At which pressure does the mean nearest-neighbour distance of AlGaPN (R3m) reach 2.037 Å, within 0.002 Å? This is answered with PBEsol calculations in the unnamed code. Only the following settings can be run: 0, 2.5, 5 and 10 GPa.

A first calculation at 0 GPa gives 2.061 Å. Current value: too high. Because pressure usually brings the atoms closer together, the search moves toward 2.5 GPa. Result: 2.049 Å. Drawing a straight line through the last two points puts the target near 5.0 GPa. We run at 5 GPa, the closest setting, and get 2.038 Å. Since this lies within the tolerance, the setting is accepted and the search ends.